The strain along [010] under uniaxial stress at which La2LuAlO6 (C2/m) reaches a chosen density

I looked for the strain along [010] under uniaxial stress at which La2LuAlO6 (C2/m) has a density of 7.523 g/cm³, allowing 0.006 g/cm³ either way, using PET-OMat-S in UPET 0.3.1. Runs are possible only at the following settings: -3.6, -2.4, -1.2 and 0 %.

The starting point was 0 %, where the result was 7.407 g/cm³. With the result too low, I relied on the fact that stretching a crystal usually lowers its density. That points towards −1.2 %, which gave 7.448 g/cm³. Drawing a straight line through the last two results, one arrives at about −3.4 %. The closest setting available is −3.6 %, and it gave 7.525 g/cm³. With this result the target is met within the tolerance, after three runs.